This section shows how the biaxial strain in the (001) plane needed for an in-plane stress of 6.349 GPa in ZrHfO4 (P-4m2) can be found by calculation. We accept a deviation of 1.000 GPa and use PET-MAD-S 1.6 in UPET 0.3.1. The available settings are limited to -2, -1, +1 and +2 %, and the answer must be sought among these.

Our starting point is -1 %, which gives -6.050 GPa. Our result is too low, and we use what is known to decide the next step. As more stretching needs more tensile stress, the appropriate setting is +2 %. With it we obtain 11.044 GPa. If we draw a straight line through the last two runs, it meets the target at roughly +1.2 %. We therefore take the nearest available setting, +1 %, and obtain 5.696 GPa. This is within the tolerance of the target, so the search ends here after three runs.